At what pressure does the maximum zone-centre phonon frequency without LO shift of Sn (I4_1/amd) reach 129.30 cm⁻¹, within 1.00 cm⁻¹? We answer this with MACE-MPA-0 calculations in MACE. Runs are limited to 0, 1, 2 and 3 GPa, and no intermediate settings are available.

We begin at 1 GPa, which gives 116.36 cm⁻¹.

The value falls short of the target. Since one run alone does not indicate the direction, we try 3 GPa next and obtain 129.11 cm⁻¹. The target value is thus reached within the tolerance, and the search ends at this point.